**A hunt through crystals that contain germanium for a target minimum direct gap**

Which of 9 crystals that contain germanium has a minimum direct gap of 0.77 eV, within 0.07 eV? To find out, we calculate the minimum direct gap with r2SCAN in the unnamed code, one candidate at a time.

From previous calculations, the candidates have these values of mean nearest-neighbour distance:

```
candidate      structure  mean nearest-neighbour distance (Å)
ZnAu2GeTe2Se2         P1                                 2.47
TiZn2GeO6             R3                                 1.90
ZnGeSb2            I-42d                                 2.64
Si5Ge               Amm2                                 2.36
Si5Ge               P3m1                                 2.36
Si4GeSn             P3m1                                 2.41
SiGe4              I-4m2                                 2.43
Si4GePbN8             Pm                                 1.77
SiGe7               P3m1                                 2.43
```

Among crystals that contain germanium, a larger mean nearest-neighbour distance has mostly gone together with a smaller minimum direct gap in earlier results. That helps decide which candidate to try. First up is Si4GeSn, and its minimum direct gap is 0.54 eV. Since the value falls short, we look for a smaller mean nearest-neighbour distance and choose Si5Ge (Amm2), with 2.36 Å. Its result is 0.76 eV. After two runs, Si5Ge (Amm2) hits the target with 0.76 eV.